# The share of Bi replaced by Si needed for a set lattice parameter a of LuBi (rock salt)

Search over share of Bi replaced by Si for LuBi (rock salt), target lattice parameter a 6.15 Å within 0.01 Å, using r2SCAN in VASP. Settings other than 0, 6.25, 12.5 and 25 % cannot be run.

Beginning at 0 %: 6.21 Å.

With the first run at an end of the range and its value too high, only one direction is left. Running 12.5 % gives 6.15 Å.

The target of 6.15 Å is met within tolerance, so the search stops here.